Which of 11 crystals of space group P4/mmm has a maximum zone-centre phonon frequency without LO shift of 256.3 cm⁻¹, within 20.0 cm⁻¹? The candidates were calculated one at a time with PBEsol in VASP to answer this.

For each candidate, the mean nearest-neighbour distance is already known from previous calculations and is shown below.

```
candidate	mean nearest-neighbour distance (Å)
CsGeBrCl2	2.852
SrHf2SnO6	2.214
KCu4S3	2.424
Zn3Ni2Cu	2.496
CdPdO2	2.137
NbTeF2	2.188
Rb2BaZnF6	2.353
TaGa	2.813
AgAu2N	2.111
MgPd	2.728
BaPd2P2	2.616
```

Earlier results for crystals of space group P4/mmm show that those with a larger mean nearest-neighbour distance mostly have a lower maximum zone-centre phonon frequency without LO shift, and this guided the choice of candidates. Starting with KCu4S3, the calculation yields 297.4 cm⁻¹. To bring the value down, the search moves to a larger mean nearest-neighbour distance and takes Zn3Ni2Cu (2.496 Å), which gives 260.8 cm⁻¹. This is the crystal the search was looking for, so no further candidates were examined.